We search for the thickness of a film with (100) faces that brings the ionisation energy of Al2GaAs3 (Imm2) to 5.242 eV. The tolerance is 0.005 eV. All runs use PBE+D3(BJ) in VASP 6.6.1. All structures come from an earlier relaxation with PBE. Calculations can be done for 4.1, 6.1, 8.1 and 10.2 Å and for no other setting.

The first run, at 10.2 Å, gives 5.190 eV. The first run sat at the edge of the available settings. Its value came out too low. All remaining candidates lie on one side, and 8.1 Å is next. It yields 5.232 eV.

Not far enough yet. Continuing in the same direction to 6.1 Å gives 5.245 eV. The tolerance is met, so the search ends. It took three runs in total.